The question was which of 16 crystals that contain tin has a formation energy of -0.5583 eV/atom, within 0.1000 eV/atom. I calculated the formation energy one candidate at a time with PBEsol in Quantum ESPRESSO. Earlier calculations already give the mean nearest-neighbour distance of every candidate, listed below.

<table>
<tr><th>candidate</th><th>structure</th><th>mean nearest-neighbour distance (Å)</th></tr>
<tr><td>ScNi2Sn</td><td>Heusler</td><td>2.673</td></tr>
<tr><td>In2Ag2Au3Sn3</td><td>Pm</td><td>2.837</td></tr>
<tr><td>CuAuSn2</td><td>Imm2</td><td>2.640</td></tr>
<tr><td>Sr2HfSnO6</td><td>Fm-3m</td><td>2.206</td></tr>
<tr><td>CdSnO3</td><td>C2/m</td><td>2.055</td></tr>
<tr><td>SiSn</td><td>P3m1</td><td>2.518</td></tr>
<tr><td>SnF2</td><td>rutile</td><td>2.364</td></tr>
<tr><td>SnO2</td><td>P6_322</td><td>1.934</td></tr>
<tr><td>ZrSnO3</td><td>P4mm</td><td>2.093</td></tr>
<tr><td>GaSn11</td><td>Cm</td><td>2.973</td></tr>
<tr><td>LiLaSnP2</td><td>Pmmm</td><td>2.663</td></tr>
<tr><td>In4Au3Sn2</td><td>P-3m1</td><td>2.830</td></tr>
<tr><td>NiCuSn2</td><td>P-3m1</td><td>2.557</td></tr>
<tr><td>SnS2</td><td>I-42d</td><td>2.415</td></tr>
<tr><td>SnSiO4</td><td>Pmn2_1</td><td>1.860</td></tr>
<tr><td>SnSiO4</td><td>Cmmm</td><td>1.838</td></tr>
</table>

To choose, I relied on what earlier results show for crystals that contain tin: where the mean nearest-neighbour distance is larger, the formation energy is mostly higher too.

The first candidate was SnF2, and its formation energy came out as -2.1879 eV/atom.

The value was below the target. Going to a larger mean nearest-neighbour distance meant In2Ag2Au3Sn3, at 2.837 Å, which gave -0.0568 eV/atom.

A straight line through the last two results puts the target at a mean nearest-neighbour distance of about 2.726 Å. Of the candidates left, ScNi2Sn comes nearest (2.673 Å), and it gave -0.5931 eV/atom.

That puts it within the tolerance, so I stopped the search with this crystal.